The goal is a maximum atomic spin moment of 0.7 μB, within 0.1 μB. There are 8 films that contain nickel to choose from, and each is calculated with PBE in VASP only when needed. Earlier calculations give the density of states near the Fermi level of each candidate, listed in the table below.

| candidate | crystal structure | film | DOS within 0.2 eV of the Fermi level (states/eV per atom) |
|---|---|---|---|
| FeNi(101) | P4/mmm | 6.2 Å | 0.9 |
| Ni2Cu3(001) | – | 13 Å, Ni at the surface | 1.0 |
| NiPt(11-20) | WC type | 8.2 Å | 1.5 |
| FeNiCu3(001) | – | 11 Å, Fe at the surface | 0.7 |
| Fe3CoNi2(110) | Pmmm | 4.1 Å | 1.0 |
| MnNi(110) | P4/mmm | 6.1 Å | 0.7 |
| MnFe2CoNi2(001) | P2/m | 18.3 Å | 0.7 |
| Ni3Au(10-10) | – | 9 Å, Au at the surface | 1.6 |

For films that contain nickel, the density of states near the Fermi level and the maximum atomic spin moment mostly move in opposite directions in earlier results, with a higher density of states near the Fermi level going with a smaller maximum atomic spin moment. The choice below follows this.

The search begins with FeNi(101), whose maximum atomic spin moment is 2.8 μB.

The result is too high, so the search moves to a higher density of states near the Fermi level. For NiPt(11-20), with 1.5 states/eV per atom, the value is 0.9 μB.

A straight line through the last two results puts the target at a density of states near the Fermi level of about 1.6 states/eV per atom. Among the candidates left, Ni3Au(10-10) comes nearest (1.6 states/eV per atom), and it gives 0.7 μB.

That is within the tolerance, so this crystal is the answer, found after three runs.